Density of Mg4SiGe (R-3m) as a function of biaxial strain in the (0001) plane, and where it meets the target

The question here is at which biaxial strain in the (0001) plane the density of Mg4SiGe (R-3m) reaches 2.560 g/cm³, within 0.006 g/cm³. I answered it with PET-MAD-S 1.6 calculations in UPET. Keep in mind that we can run it at -0.8, 0, +0.8 and +1.6 %, and at no other setting.

The first run was at 0 %, with a result of 2.572 g/cm³. Up to now the value is too high. It is known that stretching a crystal usually lowers its density. Following that, the search moves on to +0.8 %, where the result is 2.541 g/cm³. So no available setting works here. The results for the neighbouring settings 0 % and +0.8 % bracket 2.560 g/cm³, but both miss the tolerance. 0 % is the closer one, giving 2.572 g/cm³. If we join the two results with a straight line, it reaches 2.560 g/cm³ at about +0.31 %.